To find the biaxial strain in the (001) plane at which La2Si2O7 (P2_1/m) has an effective hole mass of 1.976 mₑ (within 0.010 mₑ), I ran a series of PBEsol calculations in SIESTA 5.4.2. Before these calculations, the structures were relaxed with a different method, r2SCAN. Please keep in mind that only 0, +0.5, +1 and +1.5 % can be computed. Intermediate settings are not accessible.

At 0 %, the calculation gives 1.886 mₑ. Since the starting point was an extreme setting and the result was too low, the search can only move in one direction. The next candidate is +1 %, and it yields 1.950 mₑ. A straight line through the last two runs reaches the target at about +1.41 %. The nearest available setting is +1.5 %, which gave 2.005 mₑ. This concludes the search without success. The results for +1 % and +1.5 % lie on either side of the target of 1.976 mₑ, and no setting exists between them, but both miss the tolerance. Closest is +1 %, which gives 1.950 mₑ. Linear interpolation puts the target at approximately +1.24 %.

For reference, the table below lists all runs described above, in the order in which they were made.

| strain (%) | hole mass (mₑ) |
|---|---|
| 0 | 1.886 |
| 1 | 1.950 |
| 1.5 | 2.005 |